# Target work function of AlPt (P2_13): search over the thickness of a film with (001) faces

The aim is to find the thickness of a film with (001) faces at which the work function of AlPt (P2_13) reaches 4.58 eV within 0.01 eV. Each run uses r2SCAN in VASP. Only the settings 4.9, 7.3, 9.7 and 12.2 Å are available for calculation.

At 12.2 Å, the first run yields 4.51 eV.

At the starting setting, which lies at one end of the range, the value came out too low. All remaining candidates lie on one side of this setting. Of these, 7.3 Å was run next. Its result is 4.58 eV. This is within the tolerance. The search is complete.